Using PBEsol in VASP, we search for the pressure that gives AlGaIn2S6 (P-6m2) a band gap of 0.475 eV, within a tolerance of 0.010 eV. Calculations can be done at 0, 1, 2 and 4 GPa and at no other settings.

A first run at 0 GPa comes out at 0.348 eV. We started at the edge of the range and landed too low. From here the search can only go one way, so we try 1 GPa. This gives 0.417 eV. A straight line through the last two runs reaches the target at about 1.8 GPa. The nearest available setting is 2 GPa, and it gives 0.479 eV. That is within the tolerance, so the search ends here after three runs.